The mean nearest-neighbour distance of Cu2HgSiS4 (I-42m) as a function of the share of S replaced by Se

Our aim is a mean nearest-neighbour distance of 2.378 Å for Cu2HgSiS4 (I-42m), within 0.007 Å, by choosing the share of S replaced by Se. We find the right setting through HSE06 calculations done with the unnamed code. We are restricted here to a fixed set of settings, namely 0, 25, 50, 75 and 100 %.

The first run, at 50 %, gives 2.285 Å. This is too low, and a single run does not tell us which way to go, so we make a second run at 100 %. It gives 2.381 Å. This value is close enough to the target, so the search is finished.